**Finding the biaxial strain in the (0001) plane that gives MgGeN2 (P3m1) its desired mean nearest-neighbour distance**

Calculations with MS2, performed in VASP, are used to locate the biaxial strain in the (0001) plane at which MgGeN2 (P3m1) has a mean nearest-neighbour distance of 1.8711 Å, within 0.0008 Å. Within this study, a crystal can be computed at -2.25, -1.5, -0.75 and 0 % only.

The search begins at 0 %, where the result is 1.8875 Å. It is well established that stretching a crystal usually moves its atoms apart. As the current result was too high, the setting -0.75 % was the sensible next choice, and it returned 1.8820 Å.

Drawing a straight line through the last two points places the target near -2.24 %. The run is made at -2.25 %, the nearest possible setting, and returns 1.8711 Å. This meets the target within the tolerance, and three runs were needed in all.